The aim of this series is to determine at which pressure the lattice parameter c of GaCuSe2 (I-42d) reaches 11.199 Å, within 0.010 Å. Calculations with PBE in the unnamed code are used to answer this. Only the settings 0, 1, 2, 3 and 4 GPa are open to calculation in the present work.

The initial run was made at 0 GPa and produced 11.260 Å.
The value obtained so far is too high. Since pressure usually shortens the lattice parameters, the next run was made at 2 GPa, which gives 11.145 Å.
A straight line through the last two runs reaches the target at about 1.1 GPa. The nearest available setting is 1 GPa, which gave 11.200 Å.
The tolerance is met, and the search is accordingly closed.